# Selecting from crystals that contain arsenic by density

Find which of 13 crystals that contain arsenic has a density within 0.090 g/cm³ of 5.874 g/cm³. Each candidate is calculated in turn, using CHGNet 0.3.0+D3(BJ) in the chgnet package. The candidates are listed below with their mean atomic mass, which is known beforehand.

| candidate | structure | mean atomic mass (u) |
|---|---|---|
| As2S3 | Pnma | 49 |
| Ga2AsP | P3m1 | 61 |
| AlGa3In2As6 | P31m | 76 |
| Al2Ga2SbAsP2 | Cm | 57 |
| Ga3AsP2 | P3m1 | 58 |
| Ga4AsP3 | Amm2 | 56 |
| As2O3 | Fd-3m | 40 |
| GaAs | zinc blende | 72 |
| In2AsP | P3m1 | 84 |
| Ba3Cd2As4 | C2/m | 104 |
| In6As5N | P31m | 90 |
| AsF5 | I4/m | 28 |
| Al2GaAsP2 | P3m1 | 43 |

Earlier results suggest that, for crystals that contain arsenic, a higher mean atomic mass usually comes with a higher density, so we choose accordingly.

First, As2O3: 4.195 g/cm³. Too low, so In2AsP is tried next, with its higher mean atomic mass of 84 u. Result: 5.223 g/cm³. The result is too low, so a crystal with a higher mean atomic mass comes next: Ba3Cd2As4, with a mean atomic mass of 104 u. It gives 5.929 g/cm³. This is the crystal we were looking for, so the search ends here.